We look for the share of As replaced by P that brings the maximum zone-centre vibration frequency of AlAs (zinc blende) to 382.4 cm⁻¹, allowing a deviation of 3.0 cm⁻¹. The runs are PBEsol calculations carried out in VASP 6.6.1. Calculations are available only at 0, 25, 50, 75 and 100 %, so the answer has to be chosen from among these settings.

We begin at 75 % and obtain 423.2 cm⁻¹.
This is too high, and with a single run it is not clear which way to go, so a second run is made at 25 %. It gives 395.0 cm⁻¹.
Drawing a straight line through the last two results, we expect the target near 3 %. We therefore run at 0 %, the closest available setting, and obtain 382.8 cm⁻¹.
With this result inside the tolerance, the search is finished.